**Finding the biaxial strain in the (110) plane that gives Sr3ZrTi2O9 (P4/mmm) a target band gap**

The question is at which biaxial strain in the (110) plane the band gap of Sr3ZrTi2O9 (P4/mmm) reaches 2.10 eV, within 0.01 eV. This is answered by calculations with r2SCAN in VASP 6.6.1. Calculations can be carried out at -1, 0, +1 and +2 % only.

Starting at +1 %, the result is 2.17 eV. This is too high, and from one run the direction to go is not known, so a second run is made at 0 %. It gives 2.24 eV.

A linear estimate from the last two runs puts the target at about +2.0 %. The closest setting available, +2 %, was used and gives 2.10 eV. The result is close enough to the target of 2.10 eV, and three runs were needed in total.